Here we search 12 crystals of four elements for one with a transverse speed of sound of 1.7 km/s, with a tolerance of 0.1 km/s. Each step is a MACE-MPA-0 calculation in MACE for a single candidate.

The following table collects the mean nearest-neighbour distance of each candidate from earlier calculations.

```
candidate            mean nearest-neighbour distance (Å)
Co2NiRuSi8 (P4/mmm)                                 2.33
BaIn2SbP (P6_3mc)                                   2.91
SrGe2PbO6 (Fm-3m)                                   2.11
InAgSnO4 (Pmc2_1)                                   2.15
Li2AlInTe4 (I-4)                                    2.70
ZrZnCu2Se4 (I-42m)                                  2.47
Ga2InSbAs2 (P3m1)                                   2.57
FeCo3Ni3Pt (P-4m2)                                  2.51
HfTiMoN3 (I4mm)                                     2.12
BaFeCoAs2 (I-4m2)                                   2.54
Sr2ZrSnO6 (C2/m)                                    2.18
Y2ScGaN4 (R3m)                                      2.31
```

Earlier results tell us something helpful about crystals of four elements: those with a larger mean nearest-neighbour distance mostly have a lower transverse speed of sound. We let this guide the search.

Starting with BaFeCoAs2, we get a transverse speed of sound of 2.2 km/s. Too high. The next candidate should have a larger mean nearest-neighbour distance, so we take Ga2InSbAs2, at 2.57 Å, and get 2.0 km/s. We are above the target, so we go to Li2AlInTe4, whose mean nearest-neighbour distance of 2.70 Å is larger. This gives 1.7 km/s. This crystal matches the target closely enough, and the search is complete.